## Biaxial strain in the (0001) plane as a means to set the longitudinal speed of sound of ZnO (wurtzite)

At which biaxial strain in the (0001) plane does the longitudinal speed of sound of ZnO (wurtzite) reach 5.788 km/s, within 0.008 km/s? We answer this with PBEsol calculations in Quantum ESPRESSO. Calculations are available only at -1, 0, +1 and +2 %.

We begin at 0 % and obtain 5.903 km/s. The result lies above the target. To find the direction, we calculate at +2 % and obtain 5.785 km/s. This is within tolerance, and the search ends. Interpolation between the runs places exactly 5.788 km/s at about +1.95 %.